The aim was to find the biaxial strain in the (100) plane at which the minimum direct gap of Si2SnO6 (C2) reached 5.409 eV, within 0.005 eV. This was done with HSE06@PBE calculations in GPAW. Prior to these calculations, PBEsol had been used to relax the crystal structures. Runs were possible at -2.4, -1.2, 0, +1.2 and +2.4 % and at no intermediate or further settings.

A first run was made at 0 % and gave 5.431 eV. The value was too high. Since one run alone did not show which way to go, a second run followed at -1.2 %, giving 5.453 eV. A linear estimate from the last two runs put the target at about +1.2 %, so the next run was made at the nearest available setting, +1.2 %. It gave 5.407 eV. That value was close enough to 5.409 eV, and no further runs were made. In total the search took three runs.